**Finding the biaxial strain in the (0001) plane that gives TiMnO3 (R3c) a prescribed mean nearest-neighbour distance**

Calculations with PBE in VASP are used to determine the biaxial strain in the (0001) plane at which the mean nearest-neighbour distance of TiMnO3 (R3c) equals 1.9143 Å, within 0.0010 Å. Only a limited set of settings is available for the calculations, namely -3, -1.5, 0, +1.5 and +3 %.

A first run is made at 0 %, and a value of 1.9219 Å is obtained. The next setting is fixed by the observation that stretching a crystal usually moves its atoms apart. As the present value is too high, the run is made at −1.5 %. It gives 1.9149 Å. Since this lies within the tolerance, no further run is needed.